Goal: a volume per atom of 13.034 Å³ (within 0.010 Å³) for MnFeGe2 (P2_1), to be reached by adjusting the strain along [100] under uniaxial stress. All runs used PBE in the unnamed code. Settings available for the runs: -1.6, -0.8, 0, +0.8 and +1.6 %. Nothing in between could be run.

The series began at +1.6 %, with a result of 13.187 Å³.

The value so far was too high. Since stretching a crystal usually gives it more volume, the next run used 0 %, on the side this pointed to, and gave 13.079 Å³.

The last two results, joined by a straight line, put the target near -0.67 %. The next run was at -0.8 %, the closest available, and gave 13.028 Å³.

The search ended here, since the result was inside the tolerance. Total: three runs.

Each run described above is listed here in the order it was done.

| strain (%) | volume per atom (Å³) |
|---|---|
| 1.6 | 13.187 |
| 0 | 13.079 |
| -0.8 | 13.028 |